## Which biaxial strain in its plane gives PbO (single layer) the wanted band gap

We look for the biaxial strain in its plane that brings the band gap of PbO (single layer) to 4.04 eV (tolerance 0.01 eV), calculating with PBE0 in the unnamed code. The geometries used here were relaxed with PBE in a separate step. Runs are only possible at the settings 0, +0.75, +1.5 and +3 %.

The search begins at 0 %, with a result of 4.10 eV. +1.5 % is tried next and gives 3.99 eV. It was the only direction left, because the first run used an extreme setting and its value was too high. A straight line through the two latest runs hits the target near +0.82 %, so the next run is at +0.75 %. It gives 4.04 eV. The result lies within the tolerance, and the search ends after three runs.